Calculations with PET-MAD-S 1.6+D3(BJ), performed in UPET 0.3.1, are used to find the biaxial strain in the (0001) plane at which AlBAs2 (R3m) has an isotopically pure lattice thermal conductivity at 300 K of 77.71 W/(m K), allowing a deviation of 1.00 W/(m K). Calculations are available only at the settings -1, 0, +1 and +2 %.

A first calculation at 0 % gives a value of 84.09 W/(m K). Since the result is too high and its dependence on the setting is not yet known, a second calculation is made at −1 %, giving 91.89 W/(m K). A linear estimate from the last two results places the target near +0.8 %. The closest setting that can be used is +1 %, and it yields 80.01 W/(m K). The last run came closer but fell short, so the setting is moved further, to +2 %. This gives 74.14 W/(m K). Although the target of 77.71 W/(m K) lies between the results for +1 % and +2 %, which are adjacent settings, neither result is within the tolerance. Of the two, +1 % comes closest, giving 80.01 W/(m K). Interpolating linearly between them, the target would be reached at about +1.4 %.

Each run mentioned above appears in the table below, listed in the order of its calculation.

\begin{tabular}{lr}
\hline
strain (\%) & lattice thermal conductivity at 300 K, single isotopes (W/(m K)) \\
\hline
0 & 84.09 \\
-1 & 91.89 \\
1 & 80.01 \\
2 & 74.14 \\
\hline
\end{tabular}